Take SrTiO3 (R-3). We change its biaxial strain in the (10-10) plane until the density is 4.736 g/cm³, within 0.010 g/cm³. The calculations are PET-OMAD-S+D3(BJ), done in UPET. The catch is that runs exist for -1.5, 0, +1.5 and +3 % and for nothing in between.

First try: 0 %. That gives 4.819 g/cm³. The value came out too high. What we know is that stretching a crystal usually lowers its density. So +3 % is the sensible next step. It gives 4.648 g/cm³.

From a straight line through the last two runs, the target sits at roughly +1.5 %. Running at +1.5 %, the closest option, gives 4.732 g/cm³. This is close enough to 4.736 g/cm³. We are done, after three runs.